To find the share of Sb replaced by As at which AlGaIn2Sb4 (Cm) has a formation energy of -0.136 eV/atom (within 0.006 eV/atom), I ran PBEsol calculations in VASP. Calculations can only be done at 0, 25, 50, 75 and 100 %.

The first run is at 75 % and gives -0.181 eV/atom. Too low, and one result says nothing about the direction. The next run, at 25 %, gives -0.116 eV/atom. From the last two runs, a linear estimate lands at about 40 %. At 50 %, the closest setting available, the result is -0.148 eV/atom. The target of -0.136 eV/atom lies between the results for the neighbouring settings 25 % and 50 %, but neither is within the tolerance. The closer one is 50 %, at -0.148 eV/atom. A straight line between the two results reaches the target at about 41 %.